This search determines the share of Si replaced by Ge that brings the longitudinal speed of sound of Mg2Si (antifluorite) to 7.06 km/s (tolerance 0.10 km/s). Each run is a PET-OMAD-S calculation in UPET 0.3.1. Runs are available only at 0, 25, 50 and 75 %.

Run 1 at 0 %: 7.26 km/s.

The starting run, at the edge of the range, returned a value above the target. This leaves settings on a single side. The run with 25 % follows and yields 6.75 km/s.

The available settings do not reach 7.06 km/s within the tolerance. It lies between the results for 0 % and 25 %, which are neighbours. 0 % is nearest, with 7.26 km/s. By linear interpolation, the target corresponds to about 10 %.